# Which of the crystals of space group F-43m had the maximum zone-centre phonon frequency without LO shift we wanted

The question was which of 13 crystals of space group F-43m had a maximum zone-centre phonon frequency without LO shift of 336.6 cm⁻¹, within 30.0 cm⁻¹. We calculated the maximum zone-centre phonon frequency without LO shift one candidate at a time, with PBEsol in VASP 6.6.1.

Here is the mean nearest-neighbour distance for each candidate, as known from earlier calculations.

```
candidate	mean nearest-neighbour distance (Å)
KBaHfNbO6	2.179
TlAgGeF6	2.018
BaMgHfTiO6	2.135
FeCoRuSi	2.473
GeSnO4	1.755
CaLiNbPbO6	2.152
Cu4PdSn	2.561
KHfTiBiO6	2.125
TaIrWMo	2.729
TaCoW2	2.688
CsRbNaYCl6	2.840
Na2AlIn	3.075
CaLiPb2	3.296
```

Earlier results for crystals of space group F-43m showed that those with a larger mean nearest-neighbour distance mostly had a lower maximum zone-centre phonon frequency without LO shift. We used that to guide the choice.

The first candidate was Na2AlIn, and its maximum zone-centre phonon frequency without LO shift came out as 203.2 cm⁻¹. To bring the value up, the next pick had a smaller mean nearest-neighbour distance. It was CsRbNaYCl6, whose mean nearest-neighbour distance was 2.840 Å, and the result was 289.8 cm⁻¹. From the last two results, a straight line gave about 2.713 Å as the mean nearest-neighbour distance to aim for. Among the remaining crystals TaIrWMo was closest, at 2.729 Å, and it gave 216.7 cm⁻¹. Against the rule, TaIrWMo ended up further from the target, a reminder that mean nearest-neighbour distance was not everything. We carried on. With the result below the target, we chose Cu4PdSn, which had a smaller mean nearest-neighbour distance at 2.561 Å, and got 340.6 cm⁻¹. So this was the crystal we had been looking for.